Here the aim is to find, among 12 crystals that contain oxygen, one with a shear modulus of 31.9 GPa, within 2.0 GPa. The calculations use SevenNet-0 in SevenNet 0.13.0 and cover one candidate at a time.

The following table collects known values. It lists the formation energy of each candidate, as found in earlier calculations.

```
candidate,structure,formation energy (eV/atom)
YInCd2O5,P6_3/mmc,-1.8891
Mg3HgO4,P2/m,-1.9894
Zr2Hf2SiGe3O16,P-4m2,-2.7176
Na2ZnGeO4,C222_1,-1.7533
GdSiO,R-3m,-2.1306
ThSn2O6,P-31m,-2.3791
LuScSi2O7,C2,-3.2625
ZnCdO2,P3m1,-1.2086
BaSrRu2O6,P4/mmm,-1.7634
Ti3AlO6,R3,-2.9163
Sr2ScBiO6,P4/mmm,-2.3800
Ti2SiGeO8,I-4,-2.5027
```

Among crystals that contain oxygen, the formation energy and the shear modulus mostly move in opposite directions. So a higher formation energy points to a lower shear modulus. This guides the next choice. The search starts with Ti2SiGeO8. It gives 49.0 GPa. The result is too high. The next candidate is Mg3HgO4, with a higher formation energy of -1.9894 eV/atom. It gives 45.8 GPa. The value is too high. So the search moves to a higher formation energy. The next candidate is Na2ZnGeO4 (-1.7533 eV/atom), which gives 22.7 GPa. By a linear estimate, the target needs a formation energy of about -1.8473 eV/atom. Among the remaining crystals, YInCd2O5 is closest (-1.8891 eV/atom). It gives 32.4 GPa. So this crystal meets the target of 31.9 GPa. The search stops.